The aim of this search is the pressure that brings the lattice parameter c of Cs2BaZrS4 (P-3m1) to 16.640 Å within 0.010 Å. All runs use CHGNet 0.3.0 in the chgnet package. My runs are restricted to 0, 0.5, 1 and 2 GPa.

My first calculation was at 2 GPa. The result is 16.474 Å.

The value so far was too low. Since pressure usually shortens the lattice parameters, I moved to 0.5 GPa, on the side this points to, and obtained 16.643 Å.

This is within the tolerance, so I stopped the search after two runs.